The search is for one of 14 crystals of space group P2/m with a formation energy of -0.8101 eV/atom, give or take 0.0500 eV/atom. Each candidate is calculated in turn with PET-OMAD-S in UPET. The table below collects the mean nearest-neighbour distance of each candidate, taken from earlier calculations.

\begin{tabular}{lr}
\hline
candidate & mean nearest-neighbour distance (Å) \\
\hline
YAlGa2N4 & 2.12 \\
ScAl2InN4 & 2.11 \\
Si5Pb & 2.40 \\
Si5Sn & 2.39 \\
Si3Ge & 2.36 \\
ScGaN2 & 2.13 \\
HfTi7N8 & 2.10 \\
SrHf5 & 3.06 \\
ZrTa2C3 & 2.24 \\
BaNaSi4 & 2.63 \\
Y2AlGaN4 & 2.20 \\
TiNbC2 & 2.17 \\
VW3Si8 & 2.56 \\
Si5Ge & 2.36 \\
\hline
\end{tabular}

Earlier results for crystals of space group P2/m offer a useful guide: those with a larger mean nearest-neighbour distance mostly have a higher formation energy as well. The first candidate is Y2AlGaN4, with a formation energy of -1.1750 eV/atom. That falls short of the target, which points to a larger mean nearest-neighbour distance. The choice is Si3Ge, with a mean nearest-neighbour distance of 2.36 Å, and it comes out at 0.0080 eV/atom. On a straight line through the last two results, the target falls at a mean nearest-neighbour distance of about 2.25 Å. So we try ZrTa2C3, the closest one left at 2.24 Å, and get -0.8137 eV/atom. This is the crystal we were looking for.